## GeSnTeS (R3m): finding the right shear strain between [1-100] and [0001] for a target band gap

Here's the question. At what shear strain between [1-100] and [0001] does the band gap of GeSnTeS (R3m) reach 0.24 eV, within 0.01 eV? We answer it with LDA calculations in GPAW. Structures first, then these numbers. The structures were relaxed with r2SCAN+rVV10. We can't pick any setting we like. We can run at 0, +1.12, +2.25 and +3.38 %, and only there.

The first run is at 0 %, and it gives 0.38 eV. Too high at the extreme setting. So we can drop that end and look only the other way. +2.25 % is next. The result is 0.29 eV.

Draw a straight line through the last two runs. It hits the target at about +3.5 %. The nearest setting we can use is +3.38 %. There we get 0.24 eV. This one is within the tolerance. So we are finished. It took three runs.